Finding the share of Bi replaced by Sb that gives LiInBi8Te14 (P2/m) the lattice parameter c I want

The question is at which share of Bi replaced by Sb the lattice parameter c of LiInBi8Te14 (P2/m) reaches 23.4187 Å, within 0.0200 Å, and PBE+D3(BJ) calculations in VASP are used to find it. Keep in mind that the available settings are limited to 0, 12.5, 50 and 87.5 %.

Starting at 87.5 %, the calculation yields 23.1594 Å.

The first run used the setting at the very end of the range, and its result was too low, so the search continued with the settings on the only side left, beginning with 12.5 %. It gave 23.4259 Å.

That meets the target within the tolerance, so we can stop here.